AlAs (zinc blende): the biaxial strain in the (001) plane that gives a wanted volume per atom

Using VASP and SG4, we sought the biaxial strain in the (001) plane at which the volume per atom of AlAs (zinc blende) comes to 22.406 Å³, with a tolerance of 0.030 Å³. The calculations are limited to -1.5, -0.75, 0, +0.75 and +1.5 %.

The run at +1.5 % comes first and gives 23.050 Å³.
So far the result is too high, and stretching a crystal usually gives it more volume. The search therefore moves to 0 %, with 22.740 Å³.
A straight line through the last two runs reaches the target near −1.62 %. The nearest available setting, −1.5 %, gives 22.403 Å³.
The target, 22.406 Å³, is met within tolerance, and the search ends.